Target: a band gap of 1.1 eV ± 0.1 eV for MoSe2 (P6_3/mmc). Setting varied: number of layers. Method: LDA, run in GPAW 26.7.0. Only the settings 1, 2, 3 and 5 layers are available for runs.

At 5 layers the first run gives 0.8 eV.

With the first run at the edge of the range already too low, the remaining candidates all lie on one side. The next is 3 layers, with 0.9 eV.

Since the last step fell short, the search goes on to 2 layers, which gives 1.1 eV.

This matches the target of 1.1 eV within the tolerance, so the search ends after three runs.